**Finding a crystal with a chosen density among crystals that contain chlorine**

This search covers 9 crystals that contain chlorine. The target is a density of 1.53 g/cm³, within 0.10 g/cm³, calculated with MACE-MPA-0 in MACE for one candidate at a time.

Each candidate's mean atomic mass is known beforehand and given in the table.

```
candidate    structure  mean atomic mass (u)
K3SbCl6          Fm-3m                 45.18
Bi3SbAsClO4         Cm                 92.31
MgCl2            I-42d                 31.74
Na3BrCl2         P-6m2                 36.63
CsBa2AsCl2       P-6m2                 92.23
InTlBrCl          P4mm                108.64
LaYCl6             P-3                 55.06
BaBrCl          P4/nmm                 84.23
Na4Br3Cl         Pm-3m                 45.89
```

The choice is guided by earlier results for crystals that contain chlorine: in these, a higher mean atomic mass mostly accompanies a higher density.

For the first candidate, InTlBrCl, the density is found to be 5.52 g/cm³. The result exceeds the target, so the search turns to a lower mean atomic mass. With K3SbCl6, whose mean atomic mass is 45.18 u, the value is 2.09 g/cm³. From a straight line through the last two points, a mean atomic mass of about 34.82 u is expected to meet the target. Na3BrCl2 comes closest at 36.63 u and gives 2.42 g/cm³. Contrary to expectation, the result for Na3BrCl2 moved away from the target. This shows that the mean atomic mass alone is not decisive. The search proceeds. As the value is above the target, MgCl2 is tried next, having a lower mean atomic mass (31.74 u). It yields 1.57 g/cm³. With the target at 1.53 g/cm³, this result is close enough, and the search concludes with this crystal.